We looked for a volume per atom of 16.7 Å³, within 0.4 Å³, among 12 crystals that contain selenium. One candidate at a time was calculated with LDA in GPAW.

Each candidate is listed below with its known mean atomic mass.

```
candidate  structure  mean atomic mass (u)
BeSe        wurtzite                    44
Ge3SeS2        P-3m1                    60
In4TeSe2S       P3m1                    97
MgZn2Se3        Imm2                    65
Mg4Te2SeS      P-42m                    58
MgHgTeSe        Pmm2                   108
Hg2SnSe4         I-4                   119
ZrSnSe4        P-3m1                    88
Ga5CuSe8       F-43m                    75
LiBiSe2         R-3m                    93
ZrSeS           P3m1                    67
K2TaNbSe6     P4/mmm                    83
```

Among crystals that contain selenium, a higher mean atomic mass mostly goes with a larger volume per atom, according to earlier results. We use this to guide the search.

ZrSeS was calculated first and gave a volume per atom of 22.2 Å³.

The value was too high. The next candidate, BeSe, has a lower mean atomic mass of 44 u, and it gave 16.5 Å³.

It is therefore the crystal that was looked for. The search required two runs.